Volume per atom as a criterion for choosing among crystals that contain beryllium

Among 12 crystals that contain beryllium, one is sought whose volume per atom equals 16.6 Å³ to within 0.7 Å³. Candidates are calculated in turn with PET-MAD-S 1.6, using UPET. The following table gives the mean atomic mass of every candidate, which is available beforehand:

| candidate | mean atomic mass (u) |
|---|---|
| ZnBeGeSnP4 (Ama2) | 49 |
| BaBeS4 (P2_1/c) | 46 |
| BeSiN2 (Pca2_1) | 16 |
| LiBeSb (P6_3mc) | 46 |
| MgBeSe2 (P3m1) | 48 |
| BeSiN2 (Pna2_1) | 16 |
| BeCd4Te5 (R3m) | 110 |
| Be3TlBi2P (P-6m2) | 97 |
| BeHgSn2As4 (I-4) | 93 |
| Be2C (antifluorite) | 10 |
| Be2AlCuS4 (I-42m) | 30 |
| BeF2 (P6_222) | 16 |

The choice follows a trend seen in earlier results for crystals that contain beryllium, in which a higher mean atomic mass mostly goes with a larger volume per atom. Starting with BeSiN2 (Pna2_1), one obtains a volume per atom of 8.3 Å³. This is too low, so a crystal with a higher mean atomic mass is taken next: ZnBeGeSnP4, whose mean atomic mass is 49 u. It gives 20.1 Å³. This is too high, so a crystal with a lower mean atomic mass is taken next: Be2AlCuS4, whose mean atomic mass is 30 u. It gives 16.4 Å³. This crystal is the one sought, and the search concludes after three runs.